Among 11 crystals of space group Cm, I search for a band gap of 0.5 eV within 0.1 eV, using LDA in CP2K for one candidate after another. I used structures that had been relaxed beforehand with PBEsol.

Each candidate's mean atomic mass is known beforehand and appears below.

| candidate | mean atomic mass (u) |
|---|---|
| Y2Al3BN6 | 29.5 |
| Ga5SbAs2P2 | 68.2 |
| Zn3CdO4 | 46.6 |
| GaInO3 | 46.5 |
| ScAlGa2In2N6 | 43.8 |
| MgZn2O3 | 33.8 |
| Sc2SiGeO7 | 27.5 |
| GaAl3N4 | 25.8 |
| Cs4V2S5 | 72.2 |
| Mg3Zn2CdO6 | 34.3 |
| YInN2 | 57.9 |

My choice was guided by earlier results for crystals of space group Cm. In these, a higher mean atomic mass mostly comes with a smaller band gap. Cs4V2S5 comes first, and its band gap is 0.0 eV. The last result falls short, so I turn to Ga5SbAs2P2, whose mean atomic mass of 68.2 u is lower. This gives 0.3 eV. To bring the value up, I pick YInN2, with a lower mean atomic mass (57.9 u), and get 1.2 eV. I am ending the search without a match. From the results so far and the rule that guided the search, the crystal I want should have a mean atomic mass between 57.9 u and 68.2 u, but none of the untried candidates falls in that range. The closest result was that of Ga5SbAs2P2, at 0.3 eV.